The question is at which share of Cd replaced by Zn the Poisson's ratio of LiCdAs (half-Heusler) reaches 0.232, within 0.002. Calculations with PET-OMAD-S in UPET answer it. Runs are available only at the following settings: 0, 25, 50, 75 and 100 %.

At 0 % the result is 0.256. The first setting tried was the outermost one available. The value it produced was too high. Only one direction is left open. The next run uses 25 % and returns 0.239.

The trend is right but incomplete. The run at 50 %, further along, gives 0.232. This lies within the tolerance, and the search ends.